The aim is to find the share of S replaced by Se at which NaInS2 (R-3m) has a Young's modulus of 61.39 GPa, to within 0.70 GPa. Calculations use PET-OMAD-S in UPET. Runs are possible only at 0, 25, 75 and 100 %.

We start at 100 %. The result is 57.93 GPa. The first run was at an end of the available range, and the result came out too low. This leaves settings on one side only. The next choice is 25 %, which gives 69.26 GPa. Drawing a straight line through the last two results gives about 77 %. At 75 %, the nearest setting, the result is 61.57 GPa. That is close enough to 61.39 GPa. No further runs are needed.